### Selecting among crystals that contain strontium by shear modulus

Among 11 crystals that contain strontium, we seek one with a shear modulus of 17.23 GPa, allowing a deviation of 3.00 GPa. Each candidate is calculated separately with MACE-MPA-0, using MACE 0.3.16. For each candidate, the volume per atom is already available from earlier calculations and is collected in the table that follows.

| candidate | volume per atom (Å³) |
|---|---|
| Ba2SrZr3O9 (P4/mmm) | 15.20 |
| BaSrTiRuO6 (P4/nmm) | 12.88 |
| SrGa2O4 (Cc) | 15.14 |
| SrSnO3 (cubic perovskite) | 13.88 |
| SrAl2PbO6 (P4/mmm) | 11.34 |
| Ba2SrZrSn2O9 (P3m1) | 14.65 |
| Sr3HfTi2O9 (P-3m1) | 12.89 |
| SrCrO4 (I4_1/amd) | 16.16 |
| Sr2RuSnO6 (C2/m) | 13.27 |
| SrCaGe2O6 (Pmma) | 11.16 |
| Sr3Ti2NbO9 (P4/mmm) | 12.76 |

For crystals that contain strontium, earlier results show that the volume per atom and the shear modulus mostly move in opposite directions, with a larger volume per atom usually meaning a lower shear modulus. This pattern guided which candidates were tried.

The search begins with Sr2RuSnO6, and the calculation gives 46.67 GPa. The result is too high. A crystal with a larger volume per atom is chosen next, namely Ba2SrZrSn2O9, with 14.65 Å³, and the calculation gives 82.31 GPa. Contrary to the rule of thumb, Ba2SrZrSn2O9 took the value further from the target. The volume per atom evidently does not decide the outcome by itself, and the search goes on. Being above the target, this calls for a larger volume per atom. The next candidate is therefore SrCrO4, whose volume per atom of 16.16 Å³ leads to 15.19 GPa. This crystal is therefore the one the search was looking for, found after three runs.